# A target density among crystals of the WC type

Of 13 crystals of the WC type, one is sought whose density is 17.57 g/cm³, within 0.50 g/cm³. Runs use LDA in VASP 6.6.1, one candidate after another. Known in advance for every candidate is its mean atomic mass, given here.

| candidate | mean atomic mass (u) |
|---|---|
| ReTc | 142 |
| RuMo | 99 |
| RhMo | 99 |
| CdAu | 155 |
| CoS | 45 |
| MoP | 63 |
| OsMo | 143 |
| ScZr | 68 |
| CoO | 37 |
| AlSn | 73 |
| IrTc | 145 |
| PtTc | 146 |
| TiAl | 37 |

Earlier results for crystals of the WC type show that those with a higher mean atomic mass mostly have a higher density. This guides the choice here, though the rule is drawn from crystals of the WC type only.

The first candidate is ReTc, with a density of 16.66 g/cm³. That is too low, so next comes a crystal with a higher mean atomic mass: PtTc, at 146 u. It gives 17.09 g/cm³. This is the crystal that was looked for, so the search ends here.